Screening of crystals that contain aluminium for a target bulk modulus

Among 16 crystals that contain aluminium, which one reaches a bulk modulus of 80.05 GPa within 6.00 GPa? PET-OMAD-S calculations in UPET test one candidate at a time.

The volume per atom of each candidate is known from earlier calculations and is listed below.

| candidate | structure | volume per atom (Å³) |
|---|---|---|
| AlIn5As3P3 | Cm | 25.79 |
| GaAl3As4 | P-4m2 | 22.87 |
| Al5InAsP5 | R3 | 21.59 |
| Al3SbAs2 | Cm | 24.88 |
| Al3GaSb2AsP | Pm | 24.99 |
| GaAlSb2 | Pmc2_1 | 28.82 |
| Al3P3N8 | R-3m | 8.34 |
| AlGa2As2P | P3m1 | 21.90 |
| Y2AlInN4 | P3m1 | 15.39 |
| Al2InCu3O6 | C2/m | 11.06 |
| AlAgSeS | P-4 | 22.30 |
| AlGa2In3AsP5 | P1 | 23.10 |
| AlGaRu2 | Heusler | 13.24 |
| Al3NiRhRu | P4mm | 12.69 |
| AlInB2N4 | R3m | 9.23 |
| TiTaVAl5 | P4/mmm | 15.35 |

For crystals that contain aluminium, earlier results link a larger volume per atom to a lower bulk modulus in most cases. The choice of the next candidate follows this trend. The first candidate is AlGaRu2, with a bulk modulus of 206.91 GPa. To lower the result, a crystal with a larger volume per atom is taken: Al3SbAs2 (24.88 Å³). Its result is 60.17 GPa. The last two results, joined by a straight line, call for a volume per atom near 23.30 Å³. Among those left, AlGa2In3AsP5 (23.10 Å³) is closest. It gives 69.07 GPa. A linear estimate from the last two results points to a volume per atom of about 20.90 Å³. The closest remaining candidate is Al5InAsP5, at 21.59 Å³, which gives 77.19 GPa. This crystal meets the target of 80.05 GPa within the tolerance and is the one that was looked for.